Which of 12 crystals of three elements had a linear thermal expansion coefficient at 300 K of 8.94 ×10⁻⁶/K, to within 0.40 ×10⁻⁶/K, was determined by calculating one candidate at a time with PET-OMAD-S in UPET 0.3.1. Before the search, the Debye temperature of each candidate was known from earlier calculations. The values were these.

\begin{tabular}{lr}
\hline
candidate & elastic Debye temperature (K) \\
\hline
TaV2B6 (R-3m) & 851 \\
BaHI (P4/nmm) & 189 \\
NiPt3Si8 (Pm-3m) & 245 \\
Ba4Se3S (Pm-3m) & 212 \\
YSc3S4 (Pm-3m) & 453 \\
TiNiSi (Pnma) & 598 \\
InPt5P (P4/mmm) & 255 \\
TiInCu2 (Heusler) & 315 \\
SrSb2O6 (P-31m) & 391 \\
Al3SbP2 (P3m1) & 375 \\
CaRh2P2 (I4/mmm) & 450 \\
Ca3PbS4 (Pm-3m) & 339 \\
\hline
\end{tabular}

For crystals of three elements, earlier results showed that the linear thermal expansion coefficient at 300 K was mostly smaller where the Debye temperature was higher. The search made use of this.

The first candidate was InPt5P, with a linear thermal expansion coefficient at 300 K of 9.59 ×10⁻⁶/K.

Since the value was above the target, the search moved to a higher Debye temperature with TiInCu2, at 315 K, which gave 15.07 ×10⁻⁶/K.

TiInCu2 did not follow the expected trend. Its result lay further from the target, showing that more than the Debye temperature mattered, and the search continued from there. Since the value was above the target, the search moved to a higher Debye temperature with YSc3S4, at 453 K, which gave 12.15 ×10⁻⁶/K.

A straight line through the last two results put the target at a Debye temperature of about 605 K. Of the remaining candidates, TiNiSi (598 K) came nearest and gave 8.75 ×10⁻⁶/K.

This crystal was the one sought, and no further candidates were examined.